### Selection of a crystal of prescribed Debye temperature from crystals of space group Cm that contain arsenic

Objective: one of 12 crystals of space group Cm that contain arsenic with a Debye temperature of 254.86 K, to within 3.00 K. Method: GFN1-xTB in tblite, one candidate per run. For each candidate, the mean nearest-neighbour distance is available from earlier calculations and is given in the table below.

```
candidate      mean nearest-neighbour distance (Å)
Al7SbAs2P4                                    2.39
AlGa3InAsP4                                   2.42
Al2Ga6As7P                                    2.44
AlGa6As5P2                                    2.45
Ga4In2As3P3                                   2.45
Al6Ga2As7P                                    2.41
AlGa3In2As3P3                                 2.43
Ga4SbAs5                                      2.49
AlGa3SbAs2P                                   2.46
Ga6SbAsP4                                     2.46
Al4Ga3InAs2P6                                 2.40
Al3Ga3As4P2                                   2.41
```

The selection is guided by earlier results for crystals of space group Cm that contain arsenic: in these, the Debye temperature mostly falls as the mean nearest-neighbour distance rises.

The first calculation, for Al6Ga2As7P, yields 321.77 K. The next candidate, Ga6SbAsP4, has a larger mean nearest-neighbour distance of 2.46 Å, chosen because the last result was too high. Its result is 323.00 K. Contrary to the rule, the result for Ga6SbAsP4 is further from the target. Mean nearest-neighbour distance therefore does not fully control the result. Since the result is too high, the next candidate has a larger mean nearest-neighbour distance. Ga4SbAs5, with 2.49 Å, gives 256.57 K. This is the crystal that was sought, and the search ends.